We look among 10 films with (100) faces that contain tellurium for one with an ionisation energy of 5.157 eV, within 0.040 eV. Each candidate is calculated separately with r2SCAN in VASP 6.6.1. The structures used here were not relaxed with the same method: they had been relaxed with PBEsol beforehand.

The table below lists the band gap for each candidate, taken from earlier calculations.

```
candidate         crystal structure                    film  band gap (eV)
MgZnHg3Te5(100)                Imm2                   4.5 Å          1.805
MgCd4Te3Se2(100)              I-4m2                   9.0 Å          1.871
Cd5TeSe2S2(100)                Imm2                   6.4 Å          2.026
Zn6Te5Se(100)                    C2                  12.7 Å          2.129
Zn3Hg2Te5(100)                I-4m2                   8.8 Å          1.255
CdCu2SiTe4(100)               I-42m                  12.2 Å          0.691
TeSe5(100)                       C2                  21.1 Å          0.605
LaSbTe(100)                       –  9 Å, Te at the surface          0.321
IrSbTe(100)                  Pca2_1                  12.8 Å          0.317
Pb5TeSe4(100)                  C2/m                  12.6 Å          0.865
```

In earlier work on films with (100) faces that contain tellurium, crystals with a larger band gap mostly had a higher ionisation energy. We rely on this trend, within films with (100) faces that contain tellurium, to pick the next candidate.

The first candidate is LaSbTe(100), and its ionisation energy comes out as 4.483 eV. As the value falls short of the target, the next candidate is chosen with a larger band gap. This is Zn3Hg2Te5(100) (1.255 eV), which yields 5.136 eV. With 5.136 eV, Zn3Hg2Te5(100) is close enough to 5.157 eV. The search took two runs.